**Density of crystals of space group I4/mmm: selection of a candidate**

The aim is to find which of 11 crystals of space group I4/mmm has a density of 3.70 g/cm³, within 0.20 g/cm³. The density is calculated for one candidate at a time with SevenNet-l3i5 in SevenNet 0.13.0. Each candidate is listed below with its known mean atomic mass.

```
candidate,mean atomic mass (u)
SrCo2As2,71
AlCu7,59
Al5Ni4,41
AlNi2Se2,60
KNi2Se2,63
Co2NiCu,60
Sn,119
Hf2Cu,140
NaCuO,34
SrCu2Ge2,72
Li2MgNb2O7,28
```

Among crystals of space group I4/mmm, a higher mean atomic mass has mostly gone together with a higher density in earlier results, and the choice was made accordingly.

The search begins with KNi2Se2, which gives 5.11 g/cm³. Because the result is too high, Al5Ni4 is calculated next, as its mean atomic mass of 41 u is lower. It gives 5.41 g/cm³. The result for Al5Ni4 moved away from the target, against the rule of thumb. The mean atomic mass therefore does not determine the result alone. Because the result is too high, Li2MgNb2O7 is calculated next, as its mean atomic mass of 28 u is lower. It gives 3.86 g/cm³. With this result the search is complete: this crystal is the one required.